Search for the shear strain between [001] and [110] that gives MgSe (zinc blende) a target minimum direct gap

The question is at which shear strain between [001] and [110] the minimum direct gap of MgSe (zinc blende) reaches 2.41 eV, within 0.01 eV. Calculations with PBEsol in VASP 6.6.1 answer it. Runs are possible only at the following settings: 0, +1.12, +2.25 and +3.38 %.

Run 1: 0 %. Result: 2.52 eV. Run 1 used the outermost setting. The value was above the target. Settings past this end do not exist. The search therefore continues inward with +2.25 %. This run gives 2.45 eV. The last two results define a straight line. It meets the target near +3.5 %. The next run is at +3.38 %, the nearest available setting, and gives 2.41 eV. This matches the target of 2.41 eV closely enough. The search ends.